Dependence of the mean nearest-neighbour distance of Ba2TaBiO6 (P4/mmm) on pressure

For Ba2TaBiO6 (P4/mmm), the pressure is sought that gives a mean nearest-neighbour distance of 2.2624 Å, with a tolerance of 0.0040 Å. All runs use CHGNet 0.3.0 in the chgnet package. Only the settings 0, 4, 8 and 16 GPa are available for the calculations.

At 4 GPa the first result is 2.2548 Å. At this stage the result is too low, and pressure usually brings the atoms closer together. Setting 0 GPa is therefore run next. It gives 2.2729 Å. The target of 2.2624 Å falls between the results for 0 GPa and 4 GPa, which are neighbouring settings, and no available setting lies between them. Both results miss the tolerance. The better of the two is 4 GPa, with 2.2548 Å, and a straight-line estimate puts the target at about 2.3 GPa.